Matching a set maximum zone-centre phonon frequency without LO shift within crystals of space group Cmc2_1

The search covers 8 crystals of space group Cmc2_1 and seeks a maximum zone-centre phonon frequency without LO shift of 466.2 cm⁻¹, within 20.0 cm⁻¹, using PBEsol in Quantum ESPRESSO for one candidate after another. The table below lists the volume per atom for each candidate, taken from earlier calculations.

```
candidate  volume per atom (Å³)
Si2N2O                    11.99
RbKS3                     27.36
Cs2Se3                    35.68
Li2SnO3                   11.93
Al2O3                     13.32
Li2SiO3                    9.82
Li2PbO3                   12.45
Ge2N2O                    13.86
```

For crystals of space group Cmc2_1, earlier results link a larger volume per atom to a lower maximum zone-centre phonon frequency without LO shift in most cases. The choice of the next candidate follows this trend.

The first candidate is Ge2N2O. Its maximum zone-centre phonon frequency without LO shift is 882.0 cm⁻¹. That is too high, so the next candidate has a larger volume per atom: RbKS3, with a volume per atom of 27.36 Å³. It gives 455.9 cm⁻¹. This matches the target of 466.2 cm⁻¹, and the search ends after two runs.